### Choosing from films with (010) faces that contain oxygen on the basis of electron affinity

Among 9 films with (010) faces that contain oxygen, one is sought whose electron affinity lies within 0.1 eV of 4.3 eV. The electron affinity is obtained candidate by candidate from PBE calculations in GPAW.

Values of the band gap from earlier calculations are given for each candidate in the table below.

| candidate | crystal structure | film | band gap (eV) |
|---|---|---|---|
| GeO2(010) | Pbcn | 5.4 Å | 1.55 |
| TeO2(010) | P2_12_12_1 | 7.7 Å | 3.04 |
| TiGeO4(010) | Cmmm | 6.5 Å | 1.80 |
| Sr2CuO3(010) | Immm | 8.0 Å | 0.59 |
| HfSn3O8(010) | Cmmm | 6.9 Å | 1.69 |
| La2MgTiO6(010) | P2_1/c | 11.3 Å | 2.95 |
| TiTaO4(010) | Cmmm | 3.4 Å | 0.29 |
| MgZnO2(010) | Pmc2_1 | 11.4 Å | 2.10 |
| ZrHfO4(010) | Pmmn | 7.2 Å | 3.56 |

Among films with (010) faces that contain oxygen, a larger band gap has mostly gone with a smaller electron affinity in earlier results, and the choice is guided by this.

La2MgTiO6(010) is taken first. Its electron affinity is 2.7 eV. With the result below the target, TiGeO4(010) follows, having a band gap of 1.80 eV, which is smaller. Its result is 6.0 eV. From the last two results, a linear estimate suggests a band gap of about 2.39 eV. The remaining candidate nearest to this is MgZnO2(010) (2.10 eV), giving 4.2 eV. As the value meets the target of 4.3 eV within the tolerance, the search ends with this crystal.